For PbBi2Se4 (single layer), the strain along the line at right angles to a shortest lattice vector under uniaxial stress is varied until the film height is within 0.006 Å of 10.565 Å. All runs use r2SCAN in VASP 6.6.1. The permitted settings are 0, +1, +2 and +3 %. No other values can be requested.

Run 1: 0 %, result 10.603 Å. +1 % is run second. The first run used an extreme setting and gave too high a value, which leaves only settings on one side. The value for +1 % is 10.561 Å.

The result matches 10.565 Å within the tolerance. The search ends after two runs. Interpolating between the calculated points gives about +0.90 % for exactly 10.565 Å.